### Finding a crystal with a target band gap among crystals that contain tin

Among 15 crystals that contain tin, we look for a band gap of 1.035 eV within 0.060 eV, calculating one candidate after another with revTPSS in VASP. Below is the mean nearest-neighbour distance of each candidate, as obtained in earlier calculations.

```
candidate            structure  mean nearest-neighbour distance (Å)
Na2SnPbO4                P-6m2                               2.1794
LiAlSn            half-Heusler                               2.7765
Sn3N4                    Fd-3m                               2.1307
Mg4HfSi2SnN8                P1                               1.8713
GeSn2Pb4C                P-4m2                               2.6679
KTiSn2O6                  Amm2                               2.0248
GeSnO4                   I-4m2                               1.9428
Si3SnC4                   P3m1                               1.9052
SrSnO3        cubic perovskite                               2.2176
Mg2TiSnO6               P4/mmm                               2.0812
SrCaSn2O6                Fm-3m                               2.1992
TiGe2SnO6               P4/mmm                               2.1012
GeSnTeS                    R3m                               2.8018
GeSnSeS                   P3m1                               2.6504
SnPbSeS                   P3m1                               2.8946
```

The choice is guided by earlier results for crystals that contain tin: where the mean nearest-neighbour distance is larger, the band gap is mostly smaller.

The first result, for Sn3N4, is 0.408 eV.

The value is short of the target, so we pick Mg4HfSi2SnN8, whose mean nearest-neighbour distance is smaller at 1.8713 Å. The calculation gives 2.546 eV.

The straight line through the last two results reaches the target at a mean nearest-neighbour distance of about 2.0546 Å. Next is Mg2TiSnO6, whose mean nearest-neighbour distance of 2.0812 Å is nearest, and the result is 1.052 eV.

This crystal falls within the tolerance and is therefore the match. The search took three runs.